# Worked exercise: setting the c-axis phonon-limited resistivity at 300 K of Be (hcp) through the strain along [0001] under uniaxial stress

Task: find the strain along [0001] under uniaxial stress that gave Be (hcp) a c-axis phonon-limited resistivity at 300 K of 4.66 μΩ cm, to within 0.06 μΩ cm. The calculations were done with PBEsol in the unnamed plane-wave code. The available settings were -2.4, -1.2, 0, +1.2 and +2.4 %, and no calculations were made between or beyond them.

Starting at 0 %, we found 4.27 μΩ cm. Too low, but one run alone did not reveal which way to move. A run at +1.2 % followed and gave 4.65 μΩ cm. The result was close enough to 4.66 μΩ cm, within the tolerance, and the search stopped here.